## Locating the strain along [001] under uniaxial stress at which NbI2O (C2) attains a given minimum direct gap

The aim of this series is to determine at which strain along [001] under uniaxial stress the minimum direct gap of NbI2O (C2) reaches 0.786 eV, within 0.005 eV. Calculations with optB86b-vdW in VASP are used to answer this. Before the present calculations, PBE+D3(BJ) had been used to relax the crystal structures. It should be noted that results can be obtained only at -3, -2, -1 and 0 %.

The initial run was made at 0 % and produced 0.760 eV. The starting setting was the most extreme one available. Its value fell short of the target. Settings on the far side do not exist, so the search moved the other way. With -1 %, the value is 0.787 eV. The search is therefore complete: -1 % gives 0.787 eV, which meets the target. An interpolation between the runs indicates that a value of exactly 0.786 eV corresponds to roughly -0.96 %.